The aim here is to find the pressure at which CuAuO (Cmme) has a volume per atom of 13.549 Å³, to within 0.040 Å³, using LDA in VASP 6.6.1. We can run calculations at 0, 1.5, 3 and 6 GPa, and at no other settings.

The search begins at 0 GPa, with a result of 14.333 Å³. So far the value is too high. Since pressure lowers the volume per atom, the next run moves to the side that this points to, with 1.5 GPa, and gives 14.159 Å³. A linear estimate from the last two results puts the target near 6.8 GPa. We therefore run at 6 GPa, the closest available setting, and obtain 13.560 Å³. The result falls within the tolerance, which completes the search in three runs.